For Ba2ZrTiO6 (P4/mmm) we are looking for the strain along [001] under uniaxial stress that gives a volume per atom of 13.69 Å³, with a tolerance of 0.01 Å³. The calculations use rigid-ion Morse in LAMMPS. The settings we can run are -2, -1, 0, +1 and +2 %, and those are the only ones available to us.

A first run at 0 % gives 13.77 Å³.

Here the physics tells us where to go: stretching a crystal usually gives it more volume. Our value is too high, so we step to -1 % and get 13.70 Å³.

This result is close enough to the target of 13.69 Å³, which ends the search.